# Searching crystals of space group R3m for the desired Young's modulus

The aim here is to find which of 9 crystals of space group R3m has a Young's modulus of 226 GPa within 7 GPa, calculating the Young's modulus with PET-OMat-S in UPET for one candidate at a time.

The following table gathers the mean nearest-neighbour distance of the candidates, taken from earlier calculations.

\begin{tabular}{lr}
\hline
candidate & mean nearest-neighbour distance (Å) \\
\hline
CrCuAsI & 2.45 \\
InBAsP & 2.16 \\
Al4CdAs4S & 2.46 \\
CdSiAs2 & 2.44 \\
CoNiRu2Si8 & 2.37 \\
AlGaIn2Sb4 & 2.74 \\
ZnSiN2 & 1.79 \\
Fe2Co3Ni2Pt & 2.48 \\
NaSc3HgSb3As & 2.78 \\
\hline
\end{tabular}

Among crystals of space group R3m, a larger mean nearest-neighbour distance has mostly gone along with a lower Young's modulus in earlier results, which served as a guide in this search.

1. CrCuAsI is taken first, and its Young's modulus comes to 47 GPa.
2. Being too low, the result leads to ZnSiN2, a candidate with a smaller mean nearest-neighbour distance of 1.79 Å. Its calculation gives 230 GPa.

The value is close enough to 226 GPa to identify this crystal as the one sought, after two runs.